To find a crystal with a basal-plane lattice thermal conductivity at 300 K of 84 W/(m K) (within 3 W/(m K)) among 14 crystals of space group P-4m2, I ran r2SCAN calculations in VASP, one candidate after another.

We already have the mean atomic mass for all of them, as listed here.

```
candidate   mean atomic mass (u)
AlGaIn2Sb4                   102
Mg2SeS                        40
MgZnTe2                       86
Al2Ga3InN6                    38
GaAlP2                        40
ScAl2Ga3N6                    33
Cd2TeSe                      108
AlGaIn2As4                    78
GaAlN2                        31
Ga2AsP                        61
MgCd3O4                       53
GaAlAs2                       62
CdZnS2                        60
MgZn3O4                       36
```

Among crystals of space group P-4m2, a higher mean atomic mass usually goes with a lower basal-plane lattice thermal conductivity at 300 K, at least in earlier results. That steered which candidates I picked.

For MgZnTe2, the first candidate, the basal-plane lattice thermal conductivity at 300 K came out as 13 W/(m K). Being below the target, this pointed towards a lower mean atomic mass, so I took Mg2SeS next, with a mean atomic mass of 40 u, and got 22 W/(m K). Since the result is below the target, I picked GaAlN2, whose mean atomic mass is lower, at 31 u. It came out at 162 W/(m K). A straight line through the last two results puts the target at a mean atomic mass of about 36 u. Of those left, MgZn3O4 comes nearest with 36 u, and it gave 36 W/(m K). Drawing a straight line through the two latest results gives about 34 u for the mean atomic mass. ScAl2Ga3N6, at 33 u, is the nearest of the remaining crystals, and its result was 85 W/(m K). This crystal fits the target, so no further candidates needed checking.